Finding the share of N replaced by C that gives Ti3Sn3N8 (P-6) the wanted distance to the site's neighbours

The aim is to locate the share of N replaced by C for which Ti3Sn3N8 (P-6) has a distance to the site's neighbours of 1.9130 Å, accurate to 0.0060 Å, and unnamed-code calculations at the PBE level serve this purpose. Calculations are available only at 0, 4.17, 6.25 and 12.5 %, so the answer has to be drawn from these settings.

The first run, at 6.25 %, gives 2.0132 Å. The result exceeds the target, but one run alone does not reveal which way to move, so a further calculation at 4.17 % follows and gives 2.0103 Å. Since the change so far is in the right sense but too small, the calculation is repeated further along at 0 % and yields 1.9109 Å. As this result falls within the tolerance around the target of 1.9130 Å, the search stopped at this point. Interpolated between the runs, the setting for a value of precisely 1.9130 Å is about 0.09 %.